We search for the biaxial strain in the (0001) plane that brings the mean nearest-neighbour distance of Si5Ge6Sn (P3m1) to 2.4444 Å. The tolerance is 0.0030 Å. All runs use r2SCAN in the unnamed code. Calculations can be done for -3, -1.5, 0, +1.5 and +3 % and for no other setting.

We start at +1.5 %. The result is 2.4333 Å.
The value so far is too low. We know that stretching a crystal usually moves its atoms apart. This points to +3 % as the next setting. It gives 2.4438 Å.
This result meets the target. The search stops after two runs.